This search looked for the strain along [100] under uniaxial stress that brought the density of BaAg2As2 (I4/mmm) to 7.114 g/cm³, within 0.009 g/cm³, using PBEsol calculations in CP2K 2026.2. No runs were possible at settings other than 0, +1.5, +3 and +4.5 %.

A first run was made at +1.5 %, giving 7.174 g/cm³. At this point the result was too high. It is known that stretching a crystal usually lowers its density, so the search moved to +4.5 %. This gave 7.087 g/cm³.

From the last two runs, a linear estimate placed the target near +3.6 %. The closest setting that could be used was +3 %, where the value was 7.131 g/cm³. Since +3 % and +4.5 % are neighbouring settings and their results enclosed 7.114 g/cm³, no further runs were possible. Neither was within the tolerance. The closest value, 7.131 g/cm³, came from +3 %, and a straight line between the two results reached the target at about +3.6 %.